Adjusting the strain along [0001] under uniaxial stress to reach a set uniaxial stress in HfB2 (P6/mmm)

At which strain along [0001] under uniaxial stress does the uniaxial stress of HfB2 (P6/mmm) come to -3.702 GPa, within 0.700 GPa? This was determined from r2SCAN calculations performed in GPAW. Runs are available at -1.6, -0.8, +0.8 and +1.6 % and at no other settings.

At -1.6 %, the initial run gave a value of -6.889 GPa.

The value obtained so far was too low. Since more stretching needs more tensile stress, the next run used +0.8 %, which gave 3.273 GPa.

From a linear estimate through the last two runs, the target should be reached at roughly -0.85 %. At -0.8 %, the closest accessible setting, the value was -3.405 GPa.

The result is within the tolerance, and no further runs were needed. In total the search took three runs.

The following table gathers every run mentioned in this section, arranged in the order in which each was made.

| strain (%) | uniaxial stress (GPa) |
|---|---|
| -1.6 | -6.889 |
| 0.8 | 3.273 |
| -0.8 | -3.405 |